We look for the pressure that gives YbZnS2 (R-3m) a volume per atom of 17.783 Å³, to within 0.080 Å³, using PBE in VASP 6.6.1. The setup allows runs at 0, 2, 4, 6 and 8 GPa and at no other settings.

At 0 GPa the calculation returns 19.419 Å³. We know that pressure lowers the volume per atom. With the value too high, the next setting is 4 GPa, and it returns 18.489 Å³. The value moves toward the target but does not reach it, so we go further to 6 GPa: 18.100 Å³. From the last two runs a straight line gives roughly 7.6 GPa. We take 8 GPa as the nearest setting. Result: 17.750 Å³. This is within the tolerance, so the search stops here.